Target: a mean nearest-neighbour distance of 1.76 Å for Si3Ge3N8 (P-6), with a tolerance of 0.01 Å. We vary the share of Si replaced by Sn and calculate each case with PET-MAD-S 1.6 in UPET 0.3.1. The available runs are at 0, 33.3, 66.7 and 100 % only.

Run one, at 100 %: 1.90 Å. The first run used an end of the available range and gave a value above the target. Only settings on one side remain, so 66.7 % is run next. It gives 1.83 Å. The linear estimate from the last two runs is about 33 %. The nearest setting we can use is 33.3 %: 1.79 Å. A linear estimate through the last two runs points to about 8 %. We run the nearest setting, 0 %, and obtain 1.76 Å. That is inside the tolerance. No further runs are needed.